Li (bcc): setting the volume per atom by pressure

Calculations with PBE, run in SIESTA 5.4.2, are used to find the pressure at which Li (bcc) has a volume per atom of 16.4 Å³ to within 0.2 Å³. The choice of setting is confined to 0, 1, 2 and 4 GPa.

First run: 19.8 Å³ at 0 GPa. The value so far is too high. Since pressure lowers the volume per atom, the next setting is 1 GPa, which gives 18.6 Å³. From the last two runs, a linear estimate places the target at roughly 2.8 GPa. The run at 2 GPa, the nearest setting, yields 17.7 Å³. A straight line through the last two runs reaches the target at about 3.4 GPa. The nearest available setting is 4 GPa, which gives 16.4 Å³. That meets the target of 16.4 Å³ within the tolerance, and the search stops after four runs.